The task is to identify, from 10 crystals of three elements, a crystal whose volume per atom equals 12.720 Å³ within 0.600 Å³. I proceed candidate by candidate, calculating the volume per atom with MS2 in VASP. The candidates and their known mean atomic masses are as follows.

| candidate | structure | mean atomic mass (u) |
|---|---|---|
| CdSnSe2 | P4/mmm | 97 |
| Ag4Br3Cl | Pm-3m | 88 |
| YScO3 | P3m1 | 36 |
| MgHgSe2 | P-4m2 | 96 |
| MgInBi | P4/nmm | 116 |
| Rb2CdI4 | I4/mmm | 113 |
| CuBiCl4 | R-3m | 69 |
| TaNbN2 | P-6m2 | 75 |
| AlBAs2 | R3m | 47 |
| Pt3Ru3W2 | P-6m2 | 157 |

Earlier results for crystals of three elements show that those with a higher mean atomic mass mostly have a larger volume per atom. I use this to guide the choice of the next candidate. I began with AlBAs2, for which the volume per atom comes out as 18.169 Å³. Too high. The next choice is therefore YScO3, with a lower mean atomic mass of 36 u. Its result is 12.306 Å³. This is the crystal I was looking for, so the search ends here, after two runs.